Which of the 9 films with (100) faces has an electron affinity within 0.060 eV of 3.454 eV? I calculated the candidates in turn with PBEsol+D3, using SIESTA. Structural relaxation was carried out separately, with PBEsol, prior to these calculations. For each candidate, the band gap from earlier calculations is as follows.

| candidate | crystal structure | film | band gap (eV) |
|---|---|---|---|
| ZnGeN2(100) | Pna2_1 | 13.6 Å | 1.18 |
| AlB2N3(100) | I-4m2 | 5.4 Å | 1.92 |
| Ga2AsP(100) | P-4m2 | 9.8 Å | 0.75 |
| CuBiS2(100) | Pnma | 15.4 Å | 0.27 |
| Na2MgCl4(100) | Pbam | 13.7 Å | 4.12 |
| AlGaInSb3(100) | Imm2 | 8.9 Å | 0.70 |
| GaInO3(100) | C2/m | 12.7 Å | 1.73 |
| AlGaAg2As2I2(100) | C2 | 9.2 Å | 0.64 |
| Si2GeN4(100) | P2_1/m | 13.5 Å | 1.28 |

For films with (100) faces, previous results indicate that the band gap and the electron affinity tend to move in opposite directions: where the band gap is larger, the electron affinity is mostly smaller. This informs the order of candidates.

Starting with Ga2AsP(100), the result is 4.204 eV. The value is too high. Moving to a larger band gap, the next candidate was AlB2N3(100), with 1.92 eV, and it gave 3.799 eV. That is too high, so the next candidate should have a larger band gap: Na2MgCl4(100), at 4.12 eV. It gave 2.361 eV. I have to report that the search did not turn up the crystal. From the data collected so far, and following the selection rule, its band gap ought to lie between 1.92 eV and 4.12 eV. No candidate that has not yet been tried sits in that window. For reference, the closest result was 3.799 eV for AlB2N3(100).